### Screening crystals of space group Imm2 that contain sulfur for a specified density

Out of 15 crystals of space group Imm2 that contain sulfur, I looked for one with a density of 6.02 g/cm³, within 0.09 g/cm³. Each candidate was calculated in turn using SevenNet-l3i5 in SevenNet. The following table lists the known mean atomic mass of each candidate.

<table>
<tr><th>candidate</th><th>mean atomic mass (u)</th></tr>
<tr><td>Zn7Te2Se2S3</td><td>69</td></tr>
<tr><td>Cu2SnS3</td><td>57</td></tr>
<tr><td>Zn3Se2S</td><td>64</td></tr>
<tr><td>MoSnTe2S2</td><td>89</td></tr>
<tr><td>Mg2Hg3S5</td><td>81</td></tr>
<tr><td>Hg5TeSe2S2</td><td>135</td></tr>
<tr><td>AlW2Mo2S8</td><td>65</td></tr>
<tr><td>Mg7Te2Se2S3</td><td>49</td></tr>
<tr><td>Cd5TeSe2S2</td><td>91</td></tr>
<tr><td>ReSnTe2S2</td><td>104</td></tr>
<tr><td>Cd2PbS3</td><td>88</td></tr>
<tr><td>Zn5TeSe2S2</td><td>68</td></tr>
<tr><td>MgCd2S3</td><td>58</td></tr>
<tr><td>Cd7Te2Se2S3</td><td>93</td></tr>
<tr><td>Mg3Zn4Se4S3</td><td>53</td></tr>
</table>

Previous results indicate that, for crystals of space group Imm2 that contain sulfur, those with a higher mean atomic mass tend to have a higher density as well. I used this to select the candidates.

The calculation for MoSnTe2S2, the first candidate, gives 5.17 g/cm³. Since the result is too low, I moved to ReSnTe2S2, whose mean atomic mass is higher at 104 u, and this gives 6.05 g/cm³. This is close enough to 6.02 g/cm³ to meet the tolerance, so this crystal is the one that was wanted.